**Finding the biaxial strain in the (0001) plane that gives GaAlN2 (P3m1) the wanted minimum direct gap**

Task: find the biaxial strain in the (0001) plane at which the minimum direct gap of GaAlN2 (P3m1) reaches 2.54 eV, within 0.02 eV. We answer this with PW91+SOC calculations in GPAW. The crystal structures were relaxed beforehand with another method, PBEsol. Pick the setting from this list: 0, +1, +2 and +3 %. Other values cannot be run.

The search starts at 0 %, with a result of 2.98 eV. Our first run took an end setting. The value came out too high. So we can only move in one direction. We try +1 % and get 2.90 eV.

That was the right direction, but we are not there yet. Next we run at +3 %. It gives 2.54 eV. We are close enough to 2.54 eV now, so we stop. In total we made three runs.